The target is a density of 1.1 g/cm³, with a tolerance of 0.2 g/cm³, among 11 crystals of space group Cmmm that contain magnesium. Each candidate is calculated separately with PBEsol in VASP 6.6.1.

Here is the mean atomic mass for all candidates, which was known beforehand.

```json
[
  {"candidate": "Y2MgNiCu", "mean atomic mass (u)": 64.87},
  {"candidate": "Mg3ZnTe2Se2", "mean atomic mass (u)": 68.93},
  {"candidate": "Ba3MgSi8", "mean atomic mass (u)": 55.08},
  {"candidate": "MgNiF4", "mean atomic mass (u)": 26.50},
  {"candidate": "CaMgScGe2", "mean atomic mass (u)": 50.92},
  {"candidate": "MgIn2", "mean atomic mass (u)": 84.65},
  {"candidate": "Li5Mg3", "mean atomic mass (u)": 13.45},
  {"candidate": "Mg5ZnO6", "mean atomic mass (u)": 23.57},
  {"candidate": "Mg2AlTlCl8", "mean atomic mass (u)": 46.96},
  {"candidate": "MgHg3O4", "mean atomic mass (u)": 86.26},
  {"candidate": "CeLuMgGe2", "mean atomic mass (u)": 96.93}
]
```

For crystals of space group Cmmm that contain magnesium, earlier results link a higher mean atomic mass to a higher density in most cases. This is used to pick the next candidate.

For Mg3ZnTe2Se2, the first candidate, the result is 5.1 g/cm³.

That is too high, so the next pick has a lower mean atomic mass: Mg5ZnO6, with 23.57 u. It gives 4.2 g/cm³.

Too high. The next candidate is Li5Mg3, whose mean atomic mass is lower at 13.45 u, and it gives 1.1 g/cm³.

The value is acceptably close to 1.1 g/cm³, which makes this crystal the answer.